For Zn2GeSnO6 (R3), I need the biaxial strain in the (0001) plane that brings the band gap to 3.713 eV, within 0.020 eV. The runs use GLLB-SC in GPAW. I relaxed all crystal structures with r2SCAN before these calculations. I can only run the calculation at 0, +0.75, +1.5 and +2.25 %.

I begin with +1.5 % and get 3.597 eV. The result is too low. With only one point I do not know which way to move, so I run +0.75 %: 3.712 eV. That is within the tolerance, so I stop here.